## Searching crystals that contain nitrogen for a target maximum zone-centre phonon frequency without LO shift

The question here is which of 14 crystals that contain nitrogen has a maximum zone-centre phonon frequency without LO shift of 899 cm⁻¹, to within 10 cm⁻¹. We calculate the maximum zone-centre phonon frequency without LO shift for one candidate at a time with MACE-MPA-0+D3(BJ) in MACE. Below, each candidate is listed with its known mean atomic mass.

| candidate | structure | mean atomic mass (u) |
|---|---|---|
| Sc3In2N5 | R-3m | 43.5 |
| Ga5BN6 | R3 | 37.0 |
| Si3Ge3N8 | R3 | 29.6 |
| SiC5N8 | R-3m | 14.3 |
| Y2Sc3N5 | C2/m | 38.3 |
| Zr3Ge3N8 | Imm2 | 43.1 |
| ZrTi5N4O6 | Cm | 30.2 |
| GaInAsN | Cm | 68.4 |
| YScInN3 | P3m1 | 48.5 |
| YGa4N5 | Immm | 43.8 |
| Al3Ga3P5N | Cm | 38.2 |
| LaZrNO2 | Pmma | 55.2 |
| Y2AlInN4 | R3m | 47.0 |
| ScInN2 | R3m | 46.9 |

Previous results for crystals that contain nitrogen point to a trend: a higher mean atomic mass mostly comes with a lower maximum zone-centre phonon frequency without LO shift. The search follows this trend.

1. The search begins with Al3Ga3P5N, giving 554 cm⁻¹.
2. Too low, then, so we look for a lower mean atomic mass and pick Si3Ge3N8 (29.6 u). The result is 902 cm⁻¹.

That matches the target of 899 cm⁻¹, and the search stops after two runs.